Objective: the share of S replaced by Se at which NbCu3S4 (P-43m) has a band gap of 1.54 eV, to within 0.02 eV. Method: PBEsol as implemented in VASP. Calculations are available only at the following settings: 0, 25, 50, 75 and 100 %.

An initial run at 0 % gives 1.65 eV. An extreme setting was tried first. Its result was too high, which leaves only the settings on one side of it. Of these, 50 % is run next and gives 1.42 eV. Taking the last two results as linear gives about 24 % for the target. The nearest available setting is 25 %, with 1.54 eV. This meets the target of 1.54 eV within tolerance, and the search stops.